**Matching a prescribed shear modulus within a set of crystals of four elements**

We seek, among 12 crystals of four elements, a crystal whose shear modulus equals 47 GPa to within 2 GPa. Each candidate is computed in turn with PET-OMat-S in UPET 0.3.1.

From earlier calculations, the mean nearest-neighbour distance of every candidate is already known and is given in the following table.

```
candidate            mean nearest-neighbour distance (Å)
GaInBiP (R3m)                                     2.5342
AlIn4As3P2 (R3m)                                  2.5727
NiAuSnBi (P3m1)                                   2.6756
Hf2TiVO8 (Pm)                                     1.8854
In8Sb3As4N (P3m1)                                 2.6404
LaCoNiGe2 (P4/nmm)                                2.5491
NaSbSeS (R3m)                                     2.8554
LuScMn2O6 (P-3m1)                                 1.9910
Ti2NiIrSi4 (Pm)                                   2.4187
Nb3V3CoRh (R3)                                    2.5061
Ba2CuWSe6 (I4/m)                                  2.6802
Ti2Ni2PtSi (P2_1/m)                               2.4256
```

Earlier results for crystals of four elements indicate that those with a larger mean nearest-neighbour distance mostly have a lower shear modulus, which is used to guide the search.

1. The calculation for Ba2CuWSe6 comes first and returns 12 GPa.
2. Since the value is too low, Ti2NiIrSi4 is tried next, having a smaller mean nearest-neighbour distance of 2.4187 Å. It yields 50 GPa.
3. Linear estimation from the latest pair suggests a mean nearest-neighbour distance near 2.4393 Å, so Ti2Ni2PtSi (2.4256 Å) is next, yielding 47 GPa.

This identifies the crystal sought, which concludes the search.